### The minimum direct gap of MgSe (rock salt) as a function of the isotropic strain

At which isotropic strain does the minimum direct gap of MgSe (rock salt) come to 3.18 eV, within 0.05 eV? This question is answered here with LDA calculations in the unnamed plane-wave code. Only the settings -3, -2.5, -2, -1.5, -1, -0.5, 0, +0.5, +1, +1.5, +2 and +3 % were available for the runs.

At +2 %, the first calculation gives 2.21 eV. As the value so far is too low and one run gives no direction, a second calculation at +3 % was carried out, with the result 2.03 eV. From a linear estimate based on the last two runs, the target should be reached at about -3.39 %. Running at the nearest available setting, -3 %, gives 3.28 eV. A linear estimate from the last two runs puts the target near -2.52 %, so I chose the nearest available setting, -2.5 %, where the result is 3.16 eV. This value is sufficiently close to the target, and so no further runs were needed.